# Exercise: finding a wanted effective electron mass among crystals that contain tantalum

Our target is an effective electron mass of 0.74 mₑ, with a tolerance of 0.03 mₑ. The candidates are 11 crystals that contain tantalum. We compute their effective electron masses one by one with SCAN in VASP. Before these calculations, all structures had been relaxed with PBEsol. For each candidate, the band gap is known from earlier work. We list them here.

```
candidate,band gap (eV)
YScTaNbO8 (P2),4.1
CaTa4Sn3O14 (R-3m),1.4
NaTa3O8 (Pmmn),3.6
Ca3Ta4SnO14 (R-3m),1.4
TaRuCN (R3m),0.4
TaSbN2O (Fmmm),0.3
NaLiTaNbO6 (R3),3.6
Ta2NbPO10 (Cm),2.6
ScTaO4 (I4_1md),3.7
Ta2NbAsO10 (Cm),2.7
Li2TaNbO6 (R-3),3.3
```

Earlier results for crystals that contain tantalum show a trend. Those with a larger band gap mostly have a larger effective electron mass. We use this to guide the choice.

The search begins with Ta2NbAsO10, which gives 0.99 mₑ. That value is too high. A smaller band gap should help, so we try Ta2NbPO10 (2.6 eV). The result is 1.09 mₑ. This is unexpected. The result for Ta2NbPO10 is further from the target, although its band gap pointed the other way. Other factors besides the band gap must matter. We carry on. We are above the target. We therefore move to a smaller band gap. The candidate Ca3Ta4SnO14 has 1.4 eV and gives 0.73 mₑ. The tolerance is met. We have found the crystal after three runs.